Among 12 crystals of space group Pa-3, one with a maximum zone-centre phonon frequency without LO shift of 458 cm⁻¹ within 10 cm⁻¹ is sought. Candidates are calculated one after the other with PBEsol using VASP.

Earlier calculations provide the mean nearest-neighbour distance for every candidate. These values are collected below.

| candidate | mean nearest-neighbour distance (Å) |
|---|---|
| CdSe2 | 2.52 |
| MgF2 | 2.02 |
| PdSb2 | 2.67 |
| FeTe2 | 2.55 |
| PtAs2 | 2.45 |
| RuTe2 | 2.64 |
| FeSe2 | 2.36 |
| PtBi2 | 2.78 |
| MgH2 | 1.95 |
| CuSe2 | 2.42 |
| CuBr | 2.43 |
| FeS2 | 2.19 |

Among crystals of space group Pa-3, a larger mean nearest-neighbour distance has generally been found to accompany a lower maximum zone-centre phonon frequency without LO shift in earlier results. The selection of candidates is guided accordingly.

The first candidate is CuBr, with a maximum zone-centre phonon frequency without LO shift of 195 cm⁻¹.

The result is below the target, which points to a crystal with a smaller mean nearest-neighbour distance. For FeS2, with a mean nearest-neighbour distance of 2.19 Å, the value obtained is 441 cm⁻¹.

Since the result falls short of the target, the next candidate is chosen with a smaller mean nearest-neighbour distance. This is MgF2, with a mean nearest-neighbour distance of 2.02 Å, and its calculation yields 459 cm⁻¹.

The deviation from the target lies within the tolerance. This crystal is accordingly the one sought, found after three runs.